We look for the pressure that brings the lattice thermal conductivity at 300 K of Ca2ZnN2 (I4/mmm) to 18 W/(m K), within 1 W/(m K), using PET-OMAD-S calculations in UPET. Only the settings 0, 4, 8 and 16 GPa are available for runs.

The first run, at 0 GPa, gives 9 W/(m K). The value from the first run, taken at an end of the range, is too low. This leaves the settings on one side only, and 8 GPa comes next, giving 14 W/(m K). A linear estimate from the last two runs gives about 14.4 GPa. The next run uses the nearest setting, 16 GPa, and gives 18 W/(m K). The result is close enough to 18 W/(m K), and the search is complete after three runs.